Setting the lattice parameter b of Sc2AlN3 (Immm) by share of Sc replaced by Y

At what share of Sc replaced by Y does the lattice parameter b of Sc2AlN3 (Immm) reach 4.8378 Å, within 0.0200 Å? Calculations with PET-OMat-S in UPET answer this. Runs are possible only at 0, 25, 50, 75 and 100 %.

The first setting tried is 50 %. It yields 4.6345 Å.

That is too low. One run does not show which way to go, so we try 100 %. This gives 4.8334 Å. That is within the tolerance, so no further run is needed. Total: two runs.